This section identifies which of 12 aluminium-doped crystals that contain tin reaches a substitution energy of 0.49 eV to within 0.10 eV. Each candidate is calculated in turn with PBEsol in the unnamed plane-wave code.

The distance to the site's neighbours of each candidate is known from earlier calculations and is listed below.

| candidate | crystal structure | defect | mean distance to neighbours (Å) |
|---|---|---|---|
| Ge3Sn2 | Cm | Al-doped, cell of 30 atoms | 2.5579 |
| Si3Ge3Sn2 | Cm | Al-doped, cell of 32 atoms | 2.4899 |
| AuSn | Cmcm | Al-doped, −1.5% biaxial strain in the (11-20) plane, cell of 32 atoms | 2.6818 |
| CdSnO3 | R-3 | Al-doped, cell of 40 atoms | 2.0482 |
| Mo3Sn | Pm-3n | Al-doped, cell of 32 atoms | 2.7668 |
| Pd9Sn2Bi | P4/mmm | Al-doped, cell of 24 atoms | 2.7647 |
| Cd3Cu2Sn3O8 | C2 | Al-doped, cell of 32 atoms | 1.8129 |
| Si5SnC6 | Cm | Al-doped, cell of 48 atoms | 1.9741 |
| La3Co4Sn13 | Pm-3n | Al-doped, cell of 40 atoms | 3.1974 |
| Si2Ge2SnC | Cm | Al-doped, cell of 36 atoms | 2.3221 |
| CaRu4Sn6 | I-42m | Al-doped, cell of 33 atoms | 2.6213 |
| Ge15Sn | P3m1 | Al-doped, cell of 48 atoms | 2.4744 |

Earlier results for aluminium-doped crystals that contain tin show that those with a larger distance to the site's neighbours mostly have a higher substitution energy. This guides the choice of candidates.

Al-doped Ge15Sn is calculated first and gives a substitution energy of 0.26 eV.

To raise the result, we select Al-doped Ge3Sn2, with a larger distance to the site's neighbours of 2.5579 Å. Its value is 0.29 eV.

Drawing a straight line through the last two points gives a distance to the site's neighbours of about 3.1146 Å for the target. Al-doped La3Co4Sn13, with 3.1974 Å, is the nearest of those left and gives 0.42 eV.

This crystal meets the target, and no further candidates are examined.